Target: a band gap of 2.65 eV for ZnInSiN3 (Cc), within 0.01 eV, to be reached by adjusting the biaxial strain in the (001) plane. Runs use GLLB-SC in GPAW. Relaxation was done separately, with r2SCAN, ahead of these calculations. Possible settings: -1.2, 0, +1.2 and +2.4 % only.

At 0 % the result is 2.81 eV. Too high, with no direction known from one run. Second run at +2.4 %: 2.65 eV. The search ends with this run, as the result lies within the tolerance.